I have 15 crystals of two elements to choose from, and I want one with a minimum direct gap of 3.7 eV within 0.3 eV. I compute the minimum direct gap for one candidate at a time, with LMBJ in VASP. The crystal structures used here had already been relaxed with r2SCAN before I ran these calculations.

The following table lists the known mean atomic mass for each candidate.

| candidate | mean atomic mass (u) |
|---|---|
| Al2O3 (C2/m) | 20.39 |
| BaO (P6_3/mmc) | 76.66 |
| PbSe2 (Pbcn) | 121.71 |
| Ga2O3 (C2/m) | 37.49 |
| CdO (wurtzite) | 64.20 |
| SnS (Cmcm) | 75.38 |
| BeO (wurtzite) | 12.51 |
| CdSe (wurtzite) | 95.69 |
| GaSb (wurtzite) | 95.74 |
| In2O3 (C2/m) | 55.53 |
| CaO (rock salt) | 28.04 |
| GaSb (zinc blende) | 95.74 |
| Lu2O3 (C2/m) | 79.59 |
| GeC (P6_3mc) | 42.32 |
| BaO2 (I4/mmm) | 56.44 |

Earlier results for crystals of two elements indicate that the minimum direct gap tends to be smaller when the mean atomic mass is higher, so I chose candidates with this in mind. Starting with CdSe, I get 2.0 eV for the minimum direct gap. The value is below the target. I therefore chose SnS, with its lower mean atomic mass of 75.38 u, and got 1.3 eV. The result for SnS moved away from the target, against the rule of thumb, so the mean atomic mass is not all that counts. I continue the search. Since the result is too low, I moved to GeC, whose mean atomic mass is lower at 42.32 u. The result is 3.9 eV. I therefore ended the search here, since this is the crystal I set out to find.